Selection by refractive index among crystals of three elements

The refractive index of 9 crystals of three elements is computed candidate by candidate at the SOGGA level in VASP until a value of 2.05 within 0.02 is obtained.

Values of the band gap from earlier calculations are given below for all candidates.

```
candidate	band gap (eV)
RbTaO3 (cubic perovskite)	1.997
SrTiO3 (R-3)	3.706
Y3AlO6 (R3)	4.526
HfSiO4 (I4_1md)	3.255
LaLuO3 (P-6m2)	1.740
YAl3O6 (R3)	4.938
LiNbO2 (P6_3/mmc)	1.675
NaGaSe2 (I-42d)	1.728
MgBe3Se4 (P-43m)	2.495
```

Candidates are selected on the basis that, for crystals of three elements, earlier results mostly link a larger band gap with a lower refractive index.

The first candidate, RbTaO3, yields a refractive index of 2.42.

As the result is too high, SrTiO3 is calculated next, its band gap of 3.706 eV being larger. It yields 2.17.

From a straight line through the two most recent results, a band gap of about 4.526 eV is expected to meet the target. Y3AlO6 (4.526 eV) comes closest among those left and gives 2.06.

This result is within the tolerance, so this crystal was identified as the one sought.